# SnS2 (CdI2 type): finding the right number of layers for a target minimum direct gap

Take SnS2 (CdI2 type). Which number of layers gives it a minimum direct gap of 1.729 eV, to within 0.004 eV? We'll find out by running PBE+D3(BJ) in Quantum ESPRESSO. The choices are 1, 2, 3 and 4 layers. Those are the only settings we can run.

Let's begin at 4 layers. We get 1.683 eV. The first run used the extreme setting. Its value came out too low. That leaves one direction. We try 2 layers and get 1.729 eV. That is close enough to 1.729 eV. The search is done after two runs.